**InS (P6_3/mmc): reaching a target electron affinity by varying the number of layers**

Using SIESTA 5.4.2 with PBE+D3(BJ), we search for the number of layers at which the electron affinity of InS (P6_3/mmc) equals 4.45 eV to within 0.02 eV. The settings open to us are limited to 1, 2, 3 and 4 layers, so only these can be considered.

We start with 3 layers and obtain 4.53 eV. That lies above the target. To see which direction helps, we add a run at 1 layer, and obtain 4.22 eV. With the target between the results at 1 layer and 3 layers, the next setting is 2 layers, which lies between them. There the value is 4.44 eV. This value is close enough to the target, so the search is finished.